Sought among 12 crystals of space group P-3m1: a formation energy of -1.591 eV/atom, within 0.090 eV/atom. Candidates are calculated one at a time with SevenNet-l3i5 in SevenNet. From previous calculations, the candidates have the following mean nearest-neighbour distances:

```
candidate   mean nearest-neighbour distance (Å)
SrCa2Sb2                                 3.2224
LiTi2O3                                  2.0990
Ti3Ni2                                   2.5430
KTlI2                                    3.5758
Ca3ZrTi2O9                               2.0701
Nb2CN                                    2.2313
Ti2SnPb3O9                               2.1109
ZrCrN2                                   2.1575
Ba2CaTa3O9                               2.2111
HfTi2N3                                  2.1672
Al2Pd9Ge                                 2.7474
Al3Ni2                                   2.4438
```

Earlier results for crystals of space group P-3m1 show that a larger mean nearest-neighbour distance mostly goes with a higher formation energy. This guides the choice of candidates. For Ba2CaTa3O9, the first candidate, formation energy is -2.828 eV/atom. Since the target is undershot, the next candidate is Ti3Ni2, whose mean nearest-neighbour distance is larger at 2.5430 Å, and it returns -0.179 eV/atom. A straight line through the last two results gives a mean nearest-neighbour distance of about 2.3661 Å. The nearest candidate left, Al3Ni2 with 2.4438 Å, gives -0.647 eV/atom. The last two results, joined linearly, point to a mean nearest-neighbour distance of about 2.2437 Å. Of those left, Nb2CN is closest (2.2313 Å). Result -0.788 eV/atom. No match found. The wanted crystal should have a mean nearest-neighbour distance from 2.2111 Å to 2.2313 Å, and none of the remaining candidates lies there. The nearest result was that of Nb2CN, -0.788 eV/atom.